Which of 9 crystals that contain copper has a density of 4.08 g/cm³, within 0.20 g/cm³? The density is calculated for one candidate at a time with PBEsol in VASP 6.6.1.

The candidates and their known mean atomic mass are as follows:

```
candidate,mean atomic mass (u)
SrCuPbO4 (I4mm),60.3
Cu5AgSn2 (Pmm2),82.9
CuPd (CsCl type),85.0
Cu3Au (I4/mmm),96.9
FeCu2MoSb2 (P4mm),87.1
Cu2AsBr (P3m1),70.5
LiCuBr2 (Pmn2_1),57.6
TaCuSe3 (Amm2),96.3
Fe2CoCu (Cmcm),58.5
```

The candidates are crystals that contain copper. In earlier results for such crystals, a higher mean atomic mass mostly went with a higher density. This rule guides the search.

The search starts with Cu3Au, whose density is 12.53 g/cm³. The value is too high. So the next pick is LiCuBr2, whose mean atomic mass is lower, at 57.6 u. It gives 4.15 g/cm³. This is the crystal sought. The search took two runs.